The search seeks, among 10 crystals of space group I-4m2 that contain oxygen, one with a minimum direct gap of 4.538 eV to within 0.200 eV, calculating each candidate in turn with GLLB-SC in GPAW 26.7.0. The calculations use structures relaxed earlier with PBEsol. The table lists the known mean atomic mass of every candidate.

```
candidate   mean atomic mass (u)
ZrHfO4                        56
HfTiO4                        48
Hf2TiSiO8                     47
HfTiSiGeO8                    38
GeSnO4                        43
ZrTiO4                        34
ZrSnO4                        46
ZrHfSi2O8                     38
Ti2CO2                        28
MgZn2O3                       34
```

In earlier results for crystals of space group I-4m2 that contain oxygen, those with a higher mean atomic mass mostly showed a larger minimum direct gap. Candidates are chosen with this in mind.

For ZrHfSi2O8, the first candidate, the minimum direct gap comes out as 8.661 eV.

Too high, so the search turns to a lower mean atomic mass, choosing ZrTiO4 (34 u), which gives 4.650 eV.

This crystal is therefore the one sought, and the search ends.